## Identifying a crystal with a required effective hole mass among crystals of space group Cm

This section describes a search among 14 crystals of space group Cm for an effective hole mass of 0.17 mₑ (tolerance 0.02 mₑ). Candidates were calculated sequentially with r2SCAN in GPAW. The band gap of each candidate, as known from earlier calculations, is listed in the table below.

```
candidate    band gap (eV)
Nb2O5                 3.05
ZnCdTe2               1.38
Sc5AlInN7             1.19
ZrSnPb2O6             3.02
YScIn2N4              1.60
Al3As2P               1.76
Cd6HgTe6Se            0.80
ZnCdHgSe3             0.60
YSc4AlN6              0.65
ZnCd6Te6Se            1.10
In4As3P               0.30
ZnCd3TeSe2S           1.04
Al3B5N8               3.87
Cd5HgSeS5             1.11
```

Among crystals of space group Cm, a larger band gap has in earlier results mostly gone with a larger effective hole mass. The selection of candidates was guided accordingly.

For Al3B5N8, taken first, the result is 0.71 mₑ. This is too high, so a crystal with a smaller band gap was chosen next: ZrSnPb2O6, with a band gap of 3.02 eV. It gives 0.69 mₑ. The value lies above the target. The next candidate, Al3As2P, has a smaller band gap of 1.76 eV and yields 0.34 mₑ. A linear estimate from the two most recent results places the target near a band gap of 1.15 eV. The nearest remaining candidate is Cd5HgSeS5, with 1.11 eV, which yields 0.34 mₑ. As the result exceeds the target, we turned to Cd6HgTe6Se, whose band gap is smaller (0.80 eV). The calculated value is 0.18 mₑ. The calculation for Cd6HgTe6Se yields 0.18 mₑ, satisfying the target. This concluded the search after five runs.